Among 11 crystals that contain arsenic, is there one whose minimum direct gap comes to 0.99 eV, within 0.04 eV? The minimum direct gap of each candidate is worked out in turn, using LDA in SIESTA 5.4.2. Before any of these values were calculated, the structures were relaxed using PBEsol.

For every candidate, the mean atomic mass is known in advance:

| candidate | mean atomic mass (u) |
|---|---|
| Ga2AsP (R3m) | 61.3 |
| Al3Ga2SbAs4 (I-4m2) | 64.2 |
| Sr5As3H (P6_3/mcm) | 73.8 |
| Al5As4P (I-4m2) | 46.6 |
| B2SbAs (R3m) | 54.6 |
| Ga2In3AsP4 (Imm2) | 68.3 |
| NaLiAs2Se4 (Cm) | 62.0 |
| Ca5As3H (P6_3/mcm) | 47.4 |
| NaLiAsPN4 (I-4) | 24.0 |
| AlB3As4 (P-43m) | 44.9 |
| Al4AsP3 (Pm) | 34.5 |

Looking at earlier results for crystals that contain arsenic, a higher mean atomic mass generally comes with a smaller minimum direct gap. This trend, limited to crystals that contain arsenic, shapes the search.

The first candidate is NaLiAsPN4, with a minimum direct gap of 4.14 eV. That is too high, so the next candidate should have a higher mean atomic mass: Ga2In3AsP4, with 68.3 u. It gives 0.54 eV. A straight line through the last two points suggests a mean atomic mass near 62.8 u. Of those left, NaLiAs2Se4 (62.0 u) comes closest, and yields 0.59 eV. The last result is too low. Going to a lower mean atomic mass means Ga2AsP, with 61.3 u, and its result is 1.00 eV. This crystal is the one the search set out to find.